Suppose we need a crystal with a volume per atom of 13.75 Å³, within 0.10 Å³, and we have 11 crystals of space group P2/c that contain oxygen to choose from. The volume per atom is calculated with r2SCAN in VASP 6.6.1, one candidate at a time. Before calculating anything, we collect the known mean atomic mass of every candidate in a table.

```
candidate  mean atomic mass (u)
ZnOsO4                     53.3
AlAgW2O8                   52.5
LaTaO4                     64.0
NbInO4                     45.3
YTaO4                      55.6
SiGeO4                     27.5
TaBi2PO8                   63.2
ScTaO4                     48.3
Hf2SiGeO8                  48.8
LaNbO4                     49.3
TaInO4                     60.0
```

Earlier results for crystals of space group P2/c that contain oxygen show that those with a higher mean atomic mass mostly have a larger volume per atom as well, and we can use this to guide our choice. For ScTaO4, the first candidate, the result is 11.73 Å³. This is too low, so we next try a crystal with a higher mean atomic mass: TaInO4, whose mean atomic mass is 60.0 u. It gives 12.16 Å³. To bring the value up toward the target, we pick a crystal with a higher mean atomic mass, namely LaTaO4 with 64.0 u. It yields 13.81 Å³. So this is the crystal we were looking for, with a result close enough to 13.75 Å³. The search took three runs.